Of 15 crystals of space group P1 that contain oxygen, one was sought with a band gap of 3.49 eV, within 0.10 eV. The band gap was calculated candidate by candidate, using r2SCAN in the unnamed code.

For each candidate the mean nearest-neighbour distance had been calculated before. The table gives these values.

| candidate | mean nearest-neighbour distance (Å) |
|---|---|
| Y5In3O12 | 2.181 |
| Sc7Ga5Ge6O30 | 1.844 |
| KNaLi6Pb2O8 | 2.017 |
| SiGe2SnO8 | 1.721 |
| ScAlGa6O12 | 1.858 |
| TiGe3N4O2 | 1.791 |
| ScInSiGeO7 | 1.750 |
| Ta3VO10 | 1.834 |
| Si3SnO8 | 1.642 |
| YScSiGeO7 | 1.763 |
| SiO2 | 1.612 |
| TiSiSnO6 | 1.711 |
| LaYSiGeO7 | 1.792 |
| Ge3Se5O | 2.179 |
| Ge3Se4O2 | 2.040 |

Previous results for crystals of space group P1 that contain oxygen had shown that the band gap was mostly smaller where the mean nearest-neighbour distance was larger. This was used to pick candidates.

Started with ScInSiGeO7, which gave 4.03 eV. To bring the value down toward the target, a larger mean nearest-neighbour distance was tried: Sc7Ga5Ge6O30, at 1.844 Å, which gave 4.02 eV. Above target, so the search went to ScAlGa6O12, whose mean nearest-neighbour distance of 1.858 Å is larger. Result: 3.49 eV. That matched the target of 3.49 eV within the tolerance, and the search among crystals stopped here.